# Searching films with (010) faces for a given electron affinity

Here is the search for an electron affinity of 5.258 eV, within 0.080 eV, among 11 films with (010) faces. Each candidate was calculated in turn with PBE in VASP. Before these calculations, I relaxed the structures with PBEsol. For each candidate, the band gap is known from previous calculations:

```
candidate       crystal structure                               film  band gap (eV)
Ge2N2O(010)                Cmc2_1                              8.7 Å           1.69
PdS2(010)                    Pbca                              5.6 Å           0.70
AlIn2SbP2(010)               Imm2                             10.6 Å           0.39
CaF2(010)                    Pnma                              3.6 Å           7.59
Al4GaAs5(010)                Imm2                             10.1 Å           0.76
AlH3(010)                    Pnnm                              3.7 Å           3.25
Si2Ge2Cl(010)                   –  13 Å, H-capped, Cl at the surface           0.35
Si3Ge3SnC(010)                 Cm                              3.8 Å           0.66
CaC2(010)                    C2/c                              6.1 Å           1.74
GaInS3(010)                    Cc                             13.3 Å           1.59
TaNbO5(010)                    Cm                              7.7 Å           2.43
```

Among films with (010) faces, a larger band gap has mostly gone with a smaller electron affinity in earlier results. That steered which candidate I picked next.

1. Starting with PdS2(010), I got an electron affinity of 4.809 eV.
2. To bring the value up, I chose Si2Ge2Cl(010), with a smaller band gap of 0.35 eV, and it gave 5.244 eV.

That puts it within the tolerance, so I stopped the search with this crystal.